# Volume per atom as a handle on the pressure of Nb (fcc)

The question here is which volume per atom brings the pressure of Nb (fcc) to 19 GPa, with a tolerance of 2 GPa. The runs were done with RPBE in the unnamed code. Only the settings 16.827, 17.592, 18.357, 19.122 and 19.886 Å³ are available for runs.

Our first run is at 16.827 Å³. It yields 25 GPa. The value so far is too high. Since a smaller volume means a higher pressure, the next run uses 18.357 Å³, which gives 7 GPa. A straight line through the last two runs reaches the target at about 17.34 Å³. The nearest available setting is 17.592 Å³, which gives 15 GPa. The search stops without a setting that hits 19 GPa within the tolerance. The results for the neighbouring settings 16.827 Å³ and 17.592 Å³ bracket the target, and 17.592 Å³ is the closer of the two, at 15 GPa. A linear estimate places the target at roughly 17.29 Å³.